**Strain along [111] under uniaxial stress required for a chosen transverse strain in Si3N4 (I-43d)**

At what strain along [111] under uniaxial stress does the transverse strain of Si3N4 (I-43d) reach 0.196 %, within 0.040 %? We answer this with MACE-MPA-0 calculations in MACE 0.3.16. The settings open to us are limited to -2.4, -1.2, +1.2 and +2.4 %.

We started at +2.4 %, which gives -0.415 %. The current value is too low. As a crystal that is stretched in one direction usually shrinks across it, +1.2 % is the sensible next step, and it gives -0.210 %. The last two points, joined by a straight line, meet the target at about -1.2 %. We used -1.2 %, the nearest setting, which gives 0.215 %. That falls within the tolerance, which ends the search after three runs.